The question is at which biaxial strain in the (0001) plane the volume per atom of AlGa2InS6 (R3) reaches 19.35 Å³, within 0.04 Å³. Calculations with PBEsol in GPAW answer it. Runs are possible only at the following settings: -1.2, 0, +1.2 and +2.4 %.

The search starts at -1.2 %. The result is 18.51 Å³.

Status: the value is too low. Known relation: stretching a crystal usually gives it more volume. Next setting: 0 %. Result: 18.79 Å³.

A linear estimate from the last two runs gives about +2.4 %. The closest setting available is +2.4 %. The run there gives 19.34 Å³.

The target of 19.35 Å³ is met within the tolerance. The search stops here.